## A target maximum zone-centre phonon frequency without LO shift among crystals that contain aluminium

Which of 9 crystals that contain aluminium has a maximum zone-centre phonon frequency without LO shift of 446 cm⁻¹, within 20 cm⁻¹? We calculate the maximum zone-centre phonon frequency without LO shift for one candidate at a time with PBE in ABINIT 10.8.3. Earlier calculations give the mean nearest-neighbour distance of each candidate, as listed below.

| candidate | structure | mean nearest-neighbour distance (Å) |
|---|---|---|
| GaAlSb2 | R3m | 2.6932 |
| Al2Ir | P4/mmm | 2.5640 |
| ScAl2GaN4 | P-42m | 1.9522 |
| AlSb | zinc blende | 2.6952 |
| YAl2GaN4 | P-42m | 1.9869 |
| AlN | wurtzite | 1.9026 |
| Al4AsP3 | P-4m2 | 2.4007 |
| Al2Ru | I4/mmm | 2.6062 |
| Al2Pt | P4/mmm | 2.5902 |

Earlier work on crystals that contain aluminium suggests a helpful rule for them: where the mean nearest-neighbour distance is larger, the maximum zone-centre phonon frequency without LO shift is mostly lower. This guides the choice.

We begin with GaAlSb2, whose maximum zone-centre phonon frequency without LO shift comes out as 306 cm⁻¹. That is too low, so we turn to a crystal with a smaller mean nearest-neighbour distance: Al4AsP3, whose mean nearest-neighbour distance is 2.4007 Å. It gives 451 cm⁻¹. This crystal fits the target of 446 cm⁻¹, which ends the search.